## Search for the pressure that gives ZnSn2Pb3S6 (P4mm) the wanted density

Calculations with PBEsol (VASP) were used to establish which pressure brings the density of ZnSn2Pb3S6 (P4mm) to 6.607 g/cm³, with a tolerance of 0.009 g/cm³. At 0, 0.5, 1 and 1.5 GPa, and at no other setting, runs could be performed.

The first run, at 0 GPa, gives 6.483 g/cm³. The value obtained so far is too low. Since pressure raises the density, the next run uses 0.5 GPa, which gives 6.548 g/cm³. The linear estimate based on the last two runs is about 0.95 GPa. Running at the nearest available setting, 1 GPa, yields 6.607 g/cm³. The result meets the target of 6.607 g/cm³ within the tolerance, which ends the search.